# Finding the right biaxial strain in the (001) plane for a chosen density in TiNiSi2 (P4/mmm)

At which biaxial strain in the (001) plane does the density of TiNiSi2 (P4/mmm) reach 5.69 g/cm³, to within 0.02 g/cm³? Calculations with LDA in SIESTA 5.4.2 can answer that. Here the choice is restricted: a run can be set up at -3, -1.5, 0, +1.5 and +3 %, but nowhere else.

At 0 %, the starting point, the result is 5.58 g/cm³. The result so far is too low, and physics points the way: stretching a crystal usually lowers its density. Moving accordingly to -3 % gives 5.78 g/cm³. Going by a straight line through the last two runs, the target should be near -1.7 %. The nearest setting, -1.5 %, produces 5.68 g/cm³. With that, the target of 5.69 g/cm³ is met within the tolerance after three runs.